### PbS (rock salt): finding the pressure that gives a chosen band gap

We seek the pressure at which the band gap of PbS (rock salt) comes to 0.26 eV, within 0.01 eV. Each run is a calculation with PBE in FLEUR. Before these calculations, the structures were relaxed with r2SCAN. Only the settings 0, 1, 2 and 3 GPa can be computed.

A first calculation at 1 GPa gives 0.38 eV.

The first result is too high. A second run at 2 GPa is needed to see the trend, and it gives 0.32 eV.

By a linear estimate, the target lies at about 3.0 GPa. The closest setting we can use is 3 GPa, which gives 0.26 eV.

This value is close enough to the target of 0.26 eV. No further run is needed.